## Searching crystals that contain titanium for a target density

The goal is a density of 4.872 g/cm³, within 0.050 g/cm³, found among 8 crystals that contain titanium. The density of each candidate is calculated in turn with LDA in VASP 6.6.1. The candidates and their known mean atomic mass are as follows.

```
candidate,mean atomic mass (u)
TiH (rock salt),24
Ti3Pt (Pm-3n),85
TiO2 (I4_1/amd),27
Ti3Si (P6_3/mmc),43
TiAl (P4/mmm),37
TiSi16 (P1),29
Li3Ti2O4 (C2/m),20
Ti3Al (P-6m2),43
```

We can use a trend seen before in crystals that contain titanium: a higher mean atomic mass mostly comes with a higher density. It points to the next candidate. Candidate one is Ti3Pt, which gives 9.361 g/cm³. Since the result is too high, we turn to TiAl, which has a lower mean atomic mass (37 u). It gives 4.059 g/cm³. Since the result is too low, we turn to Ti3Si, which has a higher mean atomic mass (43 u). It gives 4.858 g/cm³. Found it after three runs. The search ends.